Matching the surface energy to a target across films with (10-10) faces that contain nickel

The goal is a surface energy of 1.261 J/m², to within 0.070 J/m², among 13 films with (10-10) faces that contain nickel. Candidates are calculated one after another with PET-OMat-S in UPET.

The candidates and their mean nearest-neighbour distances, as obtained in earlier calculations:

| candidate | crystal structure | film | mean nearest-neighbour distance (Å) |
|---|---|---|---|
| NiRuSi(10-10) | P-62m | 17.3 Å | 2.3995 |
| NiCuSb2(10-10) | P-3m1 | 3.5 Å | 2.5548 |
| MgNiO2(10-10) | R-3m | 3.5 Å | 2.0045 |
| ZnNiSn2(10-10) | P-3m1 | 14.7 Å | 2.5635 |
| MnNi(10-10) | R-3m | 7.7 Å | 2.4362 |
| Co2NiSi6(10-10) | P-3m1 | 13.1 Å | 2.2979 |
| NiTe2(10-10) | CdI2 type | 16.6 Å | 2.5517 |
| InNi3(10-10) | P6_3/mmc | 9.1 Å | 2.4917 |
| FeNi(10-10) | R-3m | 4.4 Å | 2.3997 |
| NiAuSn2(10-10) | P-3m1 | 10.8 Å | 2.6124 |
| NiS(10-10) | NiAs type | 11.8 Å | 2.3351 |
| Fe3Co3NiPd2(10-10) | P31m | 15.4 Å | 2.4621 |
| ZnNiTe2(10-10) | P-3m1 | 14.6 Å | 2.6548 |

Guide for the choice: in earlier results for films with (10-10) faces that contain nickel, the surface energy was mostly lower where the mean nearest-neighbour distance was larger.

Co2NiSi6(10-10) comes first and gives 1.730 J/m².

The result is above the target. We move to a larger mean nearest-neighbour distance and take NiRuSi(10-10) (2.3995 Å), which gives 2.067 J/m².

The result for NiRuSi(10-10) moved away from the target, against the rule of thumb, so the mean nearest-neighbour distance is not all that matters. Since that is too high, ZnNiSn2(10-10), with a larger mean nearest-neighbour distance of 2.5635 Å, is next. Result: 0.733 J/m².

Linear estimate: mean nearest-neighbour distance ≈ 2.4986 Å. Closest remaining candidate: InNi3(10-10), at 2.4917 Å. Result: 1.283 J/m².

This crystal matches the target value 1.261 J/m², so the search stops after four runs.